On the choice of thickness of a film with (101) faces that gives TiO2 (I4_1/amd) a desired minimum direct gap

Calculations with PBEsol in the unnamed plane-wave code are used to determine the thickness of a film with (101) faces at which TiO2 (I4_1/amd) attains a minimum direct gap of 3.23 eV, to within 0.03 eV. The calculations, however, can be carried out only at the settings 3.5, 7, 10.5 and 14 Å, and the answer must therefore be sought among these values.

The search opens with a run at 3.5 Å, which gives 3.40 eV.

The search began at an end of the available settings, where the result proved too high. With every remaining option on the opposite side, the natural next step was 7 Å, and it produced 3.25 eV. That is close enough to 3.23 eV, so no further run is needed.